Which of 8 crystals of space group I-42d has a band gap of 1.6 eV, within 0.1 eV? We calculate the band gap for one candidate at a time, with LDA in FLEUR. The crystal structures come from an earlier relaxation with PBE. Each candidate comes with a known mean atomic mass, listed below.

\begin{tabular}{lr}
\hline
candidate & mean atomic mass (u) \\
\hline
AlCuS2 & 39 \\
GaAgTe2 & 108 \\
AlAgTe2 & 98 \\
SiO2 & 20 \\
AlAgS2 & 50 \\
AlAgSe2 & 73 \\
MgSiN2 & 20 \\
InCuSe2 & 84 \\
\hline
\end{tabular}

Earlier data on crystals of space group I-42d show a trend. Those with a higher mean atomic mass mostly have a smaller band gap. We let this trend guide the search.

1. SiO2 goes first. It gives 5.5 eV.
2. This is too high. So we pick a crystal with a higher mean atomic mass: InCuSe2, with 84 u. It gives 0.0 eV.
3. A straight line through the two latest results points to a mean atomic mass near 65 u. The remaining candidate closest to this is AlAgSe2 (73 u). The calculation yields 0.9 eV.
4. Below the target. Next comes AlAgS2, with a lower mean atomic mass of 50 u. It gives 1.7 eV.

This crystal fits the target of 1.6 eV. We end the search here.